The strain along [100] under uniaxial stress at which Ba3ZrTi2O9 (P4mm) reaches a desired minimum direct gap

To find where the minimum direct gap of Ba3ZrTi2O9 (P4mm) comes to 1.950 eV, within 0.004 eV, we vary the strain along [100] under uniaxial stress and calculate each setting with PBEsol in GPAW. Only the settings 0, +1, +2 and +3 % are available for calculation.

We start at 0 % and obtain 2.041 eV.

The search starts at an extreme setting, and the value there is too high. That leaves only one direction to go. Setting +1 % comes next and yields 1.999 eV.

A straight line through the last two runs reaches the target at about +2.2 %. The nearest available setting is +2 %, and it gives 1.973 eV.

A linear estimate places the target around +2.9 %. We take the nearest setting, +3 %, and obtain 1.951 eV.

This one is within the tolerance, and the search finishes.